Among 8 crystals with the rutile structure, we look for one whose density of states near the Fermi level is 0.387 states/eV per atom, to within 0.009 states/eV per atom. Each candidate is calculated in turn with LAK, using VASP.

For each candidate, the volume per atom is already known from previous calculations, and the table below gathers them.

| candidate | volume per atom (Å³) |
|---|---|
| SbO2 | 13.720 |
| WO2 | 11.241 |
| IrSe2 | 21.540 |
| MoO2 | 11.784 |
| TaO2 | 12.021 |
| IrO2 | 11.053 |
| RuSe2 | 21.343 |
| RuS2 | 18.124 |

For crystals with the rutile structure, previous results indicate that the volume per atom and the density of states near the Fermi level tend to rise together, those with a larger volume per atom mostly having a higher density of states near the Fermi level. We use this to pick candidates.

Starting with TaO2, we find a density of states near the Fermi level of 0.350 states/eV per atom.

The result lies below the target. We therefore turn to a crystal with a larger volume per atom, namely SbO2 (13.720 Å³), and obtain 0.301 states/eV per atom.

Against expectation, SbO2 ends up further from the target. The volume per atom is a guide, not a law, and the search continues. To bring the value up, we move to a larger volume per atom and take RuS2, at 18.124 Å³. The calculation gives 0.383 states/eV per atom.

With this, the crystal that matches the target of 0.387 states/eV per atom has been found.